Calculations with LDA in VASP 6.6.1 are used to find the pressure that brings the density of states near the Fermi level of TiVO4 (I-4m2) to 0.460 states/eV per atom, within 0.004 states/eV per atom. The crystal structures were relaxed with PBEsol beforehand. Calculations are available only at the following settings: 0, 4, 8, 12 and 16 GPa.

The search begins at 0 GPa, with a result of 0.532 states/eV per atom.

Because the first setting lay at the limit of the range and the value came out too high, only one side is left to search. The run at 8 GPa gives 0.479 states/eV per atom.

A straight line through the last two runs reaches the target at about 10.9 GPa. The nearest available setting, 12 GPa, gives 0.461 states/eV per atom.

With this value inside the tolerance, the search is complete after three runs.